Target: volume per atom of CdPbTe2 (R-3m) equal to 29.999 Å³ within 0.030 Å³, varying biaxial strain in the (11-20) plane. Method PBEsol, code VASP. The setting can only take the values -0.5, 0, +0.5 and +1 %.

I began at +0.5 % and got 30.244 Å³. Current result: too high. Stretching a crystal usually gives it more volume, so the correction points one way, and 0 % is the next run. It gives 30.091 Å³. Fitting a line through the last two results puts the target near -0.30 %. I ran the nearest setting, -0.5 %: 29.939 Å³. No setting hits the target. -0.5 % and 0 % are neighbours and bracket 29.999 Å³, but neither result is within the tolerance. The closest is -0.5 %, at 29.939 Å³. Linear interpolation between the two puts the target at about -0.30 %.